### Screening crystals of space group R3 for a target transverse speed of sound

This search covers 12 crystals of space group R3, and the aim is a transverse speed of sound of 1.4 km/s within 0.1 km/s. Candidates are calculated one by one with PET-OMat-S in UPET. For every candidate, the known mean atomic mass is given in the following table.

<table>
<tr><th>candidate</th><th>mean atomic mass (u)</th></tr>
<tr><td>Pt4Bi7Sb</td><td>197</td></tr>
<tr><td>Al3GaS6</td><td>34</td></tr>
<tr><td>NaFeSb2O6</td><td>42</td></tr>
<tr><td>Al4NiAg3</td><td>61</td></tr>
<tr><td>Fe2RuBiO6</td><td>52</td></tr>
<tr><td>Ru4Ge3C</td><td>79</td></tr>
<tr><td>Ru4SiC3</td><td>59</td></tr>
<tr><td>BaHfAl2O6</td><td>47</td></tr>
<tr><td>Sc2FeRuO6</td><td>34</td></tr>
<tr><td>Fe3PdIr3</td><td>122</td></tr>
<tr><td>Ge7Sn5</td><td>92</td></tr>
<tr><td>Fe3RuC4</td><td>40</td></tr>
</table>

Guiding the choice is a trend seen in earlier results for crystals of space group R3, where a higher mean atomic mass mostly goes with a lower transverse speed of sound. Starting with Al3GaS6, the calculation gives 3.7 km/s. Since the result is above the target, the next candidate has a higher mean atomic mass. The choice is Pt4Bi7Sb (197 u), which gives 1.3 km/s. Here the search stops, since this crystal meets the target within the tolerance.